### Pressure needed for a given volume per atom in K2ZrWO6 (P4/mmm)

This entry records a search for the pressure at which K2ZrWO6 (P4/mmm) attains a volume per atom of 12.862 Å³ to within 0.040 Å³, using r2SCAN in VASP. Calculations for this entry are available only at 0, 3, 6, 9 and 12 GPa.

The first run, at 0 GPa, gives 13.322 Å³. So far the result is too high. It is known that pressure lowers the volume per atom, so 6 GPa is the natural next step, and it gives 12.886 Å³. With this the result falls inside the tolerance, so no further runs are needed.